**B2SbAs (R3m): isotopically pure lattice thermal conductivity at 300 K controlled by biaxial strain in the (11-20) plane**

For B2SbAs (R3m), the biaxial strain in the (11-20) plane is sought at which the isotopically pure lattice thermal conductivity at 300 K comes to 290.04 W/(m K) (within 7.00 W/(m K)). The runs use PBEsol in VASP. Runs are possible only at the following settings: 0, +1.5, +3 and +4.5 %.

The search starts at +1.5 %, which gives 328.73 W/(m K). Too high. With one run the direction is unknown, so a second run is made at +3 %. It gives 285.74 W/(m K).

The result is close enough to 290.04 W/(m K), and the search is complete after two runs. Interpolating between the runs gives about +2.85 % for exactly 290.04 W/(m K).